The task is to find, among 10 crystals that contain gold, a crystal whose maximum zone-centre phonon frequency without LO shift is 238.4 cm⁻¹ within 4.0 cm⁻¹. We use EAM in LAMMPS and calculate one candidate after the other.

We start from the volume per atom of each candidate, which earlier calculations provide. The values are collected below.

```
candidate   structure  volume per atom (Å³)
Au4Pd            C2/m                16.518
FeNi4Au2         R-3m                12.968
FeAu3      Cu3Au type                15.506
Ta8Au          I4/mmm                18.199
Ni3Au      Cu3Au type                12.375
Au3Pb      Cu3Au type                20.066
AuPd           P4/mmm                15.829
AlAu2          I4/mmm                17.373
AlCu2Au       Heusler                14.243
CuAgAu2       Heusler                15.843
```

Earlier results tell us something useful here: among crystals that contain gold, the maximum zone-centre phonon frequency without LO shift is mostly lower when the volume per atom is larger. The choice of candidates follows this trend. First we calculate Ni3Au and obtain 249.4 cm⁻¹. Too high. Next is AlCu2Au, whose volume per atom is larger, at 14.243 Å³. Its result is 236.6 cm⁻¹. This is within the tolerance, so this crystal is the one we were looking for.